### The lattice parameter c of Ta3Nb3Sn2 (Pmm2) and the share of Nb replaced by Zr needed to reach a given value

Our aim is to find the share of Nb replaced by Zr at which Ta3Nb3Sn2 (Pmm2) has a lattice parameter c of 5.4818 Å, within 0.0090 Å. To this end we carry out a series of PBE calculations in CP2K. The calculations, however, can be carried out only at 0, 33.3, 66.7 and 100 %, so any answer has to come from among these settings.

Our first run is made at 0 % and returns 5.3382 Å. A value that is too low at an end of the range tells us which way to go, since settings exist on one side only. The next step is 33.3 %, and this run gives 5.3782 Å.

The direction was right and the step too short, so we continue to 66.7 % and find 5.4806 Å. This meets the target of 5.4818 Å within the tolerance, which brings the search to an end.